### Search over pressure for a set lattice parameter a of RbScTi2O6 (I-42m)

The question is which pressure brings the lattice parameter a of RbScTi2O6 (I-42m) to 5.292 Å, within 0.005 Å. Calculations with PBEsol in VASP answer it. Runs are possible only at 0, 2.5, 5 and 10 GPa.

Starting at 0 GPa yields 5.346 Å. So far the result is too high. Since pressure usually shortens the lattice parameters, the next setting is 5 GPa. It gave 5.291 Å. This matches the target within the tolerance. The search ends here. An interpolation between the runs places an exact 5.292 Å at about 4.91 GPa.